The question here is which of 14 crystals of space group R3m has a band gap of 2.100 eV, within 0.060 eV. We calculate the band gap for one candidate at a time with PBE+D3(BJ) in CP2K. The table below lists the mean nearest-neighbour distance for each candidate, as found in earlier calculations.

```
candidate   mean nearest-neighbour distance (Å)
Cd2TeSe                                  2.7041
In4AsP3                                  2.5704
ZnCdTeSe                                 2.5542
Zn4CdTe2S3                               2.4108
AlGaBiAs                                 2.5440
GaAlP2                                   2.3597
SiPbN2                                   1.8858
SiC                                      1.8798
BaSiN2                                   1.9277
Ga2In3As4P                               2.5314
MgCd4O5                                  2.1461
AlInAs2                                  2.5017
AlGaTeSe2                                2.6276
GaAlSb2                                  2.6648
```

To choose among the candidates, we lean on earlier results for crystals of space group R3m. In those, a larger mean nearest-neighbour distance mostly came with a smaller band gap. We start with MgCd4O5, which gives 0.000 eV. The result is below the target, so we move to a smaller mean nearest-neighbour distance and try SiC, at 1.8798 Å. It gives 2.138 eV. This is close enough to the target of 2.100 eV, so the search ends with this crystal after two runs.